Search among crystals that contain indium for a given shear modulus

Which of 12 crystals that contain indium has a shear modulus of 36 GPa within 1 GPa is determined by PET-OMat-S calculations in UPET, one candidate at a time.

From earlier calculations, the candidates have the following mean nearest-neighbour distances.

```
candidate,structure,mean nearest-neighbour distance (Å)
K6InAs3,P2_1/m,3.091
AlGa3In2Sb4As2,Cm,2.632
Al3In3Sb4P2,Cm,2.610
Al2GaIn4B3Sb10,C2,2.504
LiIn2Rh,Heusler,2.826
AlIn3SbAsP2,Pmm2,2.552
Al2Ga7InAs10,Pm,2.493
LaIn3,Cu3Au type,3.391
Ga2InN3,P3m1,2.006
ScIn3N4,Pm,2.148
In4As3P,R3m,2.641
ScIn2N3,P3m1,2.147
```

Among crystals that contain indium, a larger mean nearest-neighbour distance has mostly gone with a lower shear modulus in earlier results. The search uses this as a guide.

The first candidate is In4As3P, with a shear modulus of 27 GPa.

Since the value falls short of the target, Al2Ga7InAs10 follows, with a smaller mean nearest-neighbour distance (2.493 Å) and a result of 36 GPa.

This is within tolerance of the target, 36 GPa, so this crystal is the one sought. The search took two runs.